# Finding the strain along [0001] under uniaxial stress that gives MoN (NiAs type) a prescribed Fermi velocity

The question to be answered is at which strain along [0001] under uniaxial stress the Fermi velocity of MoN (NiAs type) reaches 6.79 ×10⁵ m/s, within 0.01 ×10⁵ m/s. It is answered by calculations with PBE in VASP. The settings at which a calculation may be performed are restricted to 0, +0.75, +1.5 and +2.25 %.

A starting value of 6.84 ×10⁵ m/s is obtained at 0 %.

The value from the first run, made at a limiting setting, is too high. The search is thus confined to one side, and +0.75 % is tried next, giving 6.79 ×10⁵ m/s. This value is accepted, as it lies within the tolerance of the target.